We want to know at which strain along [110] under uniaxial stress the density of TaNb2Ru9 (P4/mmm) comes to 12.212 g/cm³, allowing 0.005 g/cm³ either way. PET-MAD-S 1.6 calculations in UPET 0.3.1 will tell us. You can only run the calculation at the following settings: -2.4, -1.6, -0.8 and 0 %.

We start at 0 % and get 12.136 g/cm³. At this point the result is too low, and stretching a crystal usually lowers its density. The search therefore continues with -1.6 %, which yields 12.200 g/cm³. This is an improvement, but not yet enough, so we continue to -2.4 % and get 12.227 g/cm³. So -2.4 % and -1.6 % bracket the target of 12.212 g/cm³, yet neither result is close enough. The nearer one is -1.6 %, giving 12.200 g/cm³. If we draw a straight line between the two results, it reaches the target at roughly -1.96 %.

All runs so far are summarised below, listed in the order in which they were made.

| strain (%) | density (g/cm³) |
|---|---|
| 0 | 12.136 |
| -1.6 | 12.200 |
| -2.4 | 12.227 |